# Finding the strain along [1-100] under uniaxial stress that gives ScAlN2 (R3m) the wanted uniaxial stress

At which strain along [1-100] under uniaxial stress does the uniaxial stress of ScAlN2 (R3m) reach 1.73 GPa, within 0.30 GPa? I answer this question with PET-MAD-S 1.6 calculations in UPET. The settings at which I am able to carry out runs are -1.6, -0.8, +0.8 and +1.6 %.

I start with a run at -0.8 % and obtain -1.58 GPa.
My result is too low at this point. Since more stretching needs more tensile stress, the next setting should be +1.6 %. It gives 3.38 GPa.
The linear estimate from the last two runs puts the target at about +0.80 %. The nearest setting I can use is +0.8 %, and there I get 1.72 GPa.
That is close enough to the target of 1.73 GPa, and I stop after three runs.